For YC2 (I4/mmm), the pressure is sought that gives a product of resistivity and mean free path of 10.162 ×10⁻¹⁶ Ω m², with a tolerance of 0.040 ×10⁻¹⁶ Ω m². All runs use r2SCAN in VASP. Calculations can be carried out at the following settings only: 0, 3, 6 and 12 GPa.

At 3 GPa the first result is 10.368 ×10⁻¹⁶ Ω m².

Above target, direction unknown. Second run at 12 GPa: 9.936 ×10⁻¹⁶ Ω m².

Estimate (straight line through the last two runs): about 7.3 GPa. Next run at 6 GPa, nearest available. Result: 10.147 ×10⁻¹⁶ Ω m².

With this result inside the tolerance, the search is concluded.